For AlB3N4 (Imm2), we searched for the pressure at which the minimum direct gap equals 4.64 eV to within 0.02 eV, using PBE0 as implemented in the unnamed plane-wave code. We did not relax the structures again. They had already been relaxed with r2SCAN+D3(BJ). Runs could be performed only at 0, 1, 2 and 4 GPa.

At 1 GPa, the first calculation yields 4.89 eV.
This lies above the target. To learn in which direction the value changes, a second run was made at 2 GPa, giving 4.79 eV.
Fitting a straight line to the last two points gives an estimate of about 3.5 GPa. The next run is at the nearest available setting, 4 GPa, and gives 4.63 eV.
This value is close enough to the target of 4.64 eV, and no further runs are needed.